We wanted to find the biaxial strain in the (001) plane at which GaInO3 (C2/m) had a mean nearest-neighbour distance of 1.909 Å, give or take 0.001 Å. For that we ran PBEsol in VASP 6.6.1. Only the settings -3, -1.5, 0, +1.5 and +3 % are admissible for the calculations.

To begin with we ran at 0 %, and the result was 1.903 Å. Since stretching a crystal usually moves its atoms apart, and our value was too low, we went to +1.5 % next. It came out at 1.909 Å. That was within the tolerance, so we stopped there.